Our target is a volume per atom of 12.90 Å³, within 0.50 Å³, among 10 crystals that contain aluminium. The volume per atom is calculated one crystal at a time with PBE in VASP 6.6.1. The table below gives the mean atomic mass of each candidate, which is known beforehand.

\begin{tabular}{lr}
\hline
candidate & mean atomic mass (u) \\
\hline
AlH5 (Amm2) & 5.3 \\
AlCu3 (Cmmm) & 54.4 \\
BaSrAl4 (F-43m) & 55.5 \\
NbAl2N3 (P-3m1) & 31.5 \\
LiAlF4 (P4/mmm) & 18.3 \\
AlRu (zinc blende) & 64.0 \\
Al4B3Sb (F-43m) & 32.8 \\
Rb2Al (rutile) & 66.0 \\
ErAlF2 (P4/mmm) & 58.1 \\
AlIr (CsCl type) & 109.6 \\
\hline
\end{tabular}

Earlier results give a guide for crystals that contain aluminium: when the mean atomic mass is higher, the volume per atom is mostly larger as well. Our first calculation, for AlH5, gives 8.57 Å³. Too low, so we move to a higher mean atomic mass and try LiAlF4 (18.3 u), which gives 13.18 Å³. This is the crystal we were looking for, found after two runs.